**Finding the pressure that gives AlGaIn2S6 (R3) a wanted minimum direct gap**

Using PW91 in GPAW 26.7.0, the minimum direct gap of AlGaIn2S6 (R3) is calculated at several values of the pressure until it comes to 1.1 eV, within 0.1 eV. The crystal structures were relaxed beforehand with PBE, a different method from the one used for these values. The calculations are limited to 0, 1, 2 and 4 GPa, and no other settings are possible.

We start at 0 GPa and obtain 0.7 eV.

Next run: 2 GPa, which gives 0.9 eV. It was chosen because the first run used a setting at one end of the range and gave too low a value, so all remaining candidates lie on one side.

Drawing a straight line through the last two points puts the target near 4.0 GPa. We run at 4 GPa, the closest setting, and get 1.1 eV.

With 1.1 eV at 4 GPa, the target is met. In total three runs were made.